Finding the pressure that gives MgGeN2 (P3m1) a chosen minimum direct gap

Suppose we want the minimum direct gap of MgGeN2 (P3m1) to be 1.55 eV, within 0.02 eV. At which pressure does this happen? We find out through calculations with G0W0@PBE, run in VASP. Before these calculations, the crystal structures had already been relaxed with a different method, PBEsol. Only 0, 2, 4, 6 and 8 GPa are available as settings for the runs, and any answer must be chosen from among them.

Our first calculation, at 0 GPa, yields 1.30 eV. Since the first run sat at the edge of the available settings and its value was too low, all remaining candidates lie on one side. Of these, 2 GPa comes next, and it gives 1.42 eV. Using a straight line through the last two points, we estimate that the target lies at about 4.2 GPa. The run at 4 GPa, the nearest available setting, yields 1.54 eV. That result is close enough to the target, 1.55 eV, and the search ends after three runs.